Which of 8 crystals that contain copper has a Fermi velocity of 5.5 ×10⁵ m/s, within 0.3 ×10⁵ m/s? To find out, we run PBE+D3(BJ) calculations in VASP, one candidate per run. From earlier calculations we already know the mean nearest-neighbour distance of each candidate:

```
candidate    structure  mean nearest-neighbour distance (Å)
ZnCuO2            P3m1                               1.9559
Cu2PI             P3m1                               2.3003
CuBiNF            P3m1                               2.0581
Ga2Cu           P4/mmm                               2.5120
CuSe       zinc blende                               2.3496
AlCuBrN            R3m                               2.0500
In2Cu           I4/mmm                               2.8346
CuHgBr2          P-4m2                               2.8334
```

Here is what guides the choice: among crystals that contain copper, a larger mean nearest-neighbour distance mostly goes with a higher Fermi velocity, going by earlier results.

1. Starting with AlCuBrN, we get a Fermi velocity of 3.2 ×10⁵ m/s.
2. Below the target. Next is Cu2PI, whose mean nearest-neighbour distance is larger at 2.3003 Å, giving 4.5 ×10⁵ m/s.
3. A linear estimate from the last two results suggests a mean nearest-neighbour distance of roughly 2.4928 Å. The nearest remaining candidate is Ga2Cu, with 2.5120 Å, and it gives 10.7 ×10⁵ m/s.
4. From a straight line through the last two results, we'd want a mean nearest-neighbour distance around 2.3344 Å. That points to CuSe (2.3496 Å), with a result of 5.3 ×10⁵ m/s.

This is the crystal that meets 5.5 ×10⁵ m/s, and we stop.